We want the pressure at which H4CSN2 (Pnma) has a lattice parameter b of 8.2586 Å, to within 0.0300 Å, and we find it with HSE06+D3 calculations in VASP 6.6.1. Only 0, 1.5, 3 and 4.5 GPa are available as settings for the runs.

We start at 4.5 GPa and get 7.9758 Å. Physics gives a clear hint here, since pressure usually shortens the lattice parameters. As the value so far is too low, the next step is 3 GPa, which yields 8.0973 Å. A linear estimate from the last two runs points to about 1.0 GPa. The nearest setting we can use is 1.5 GPa, and it gives 8.2482 Å. That is within the tolerance, so the search ends here after three runs.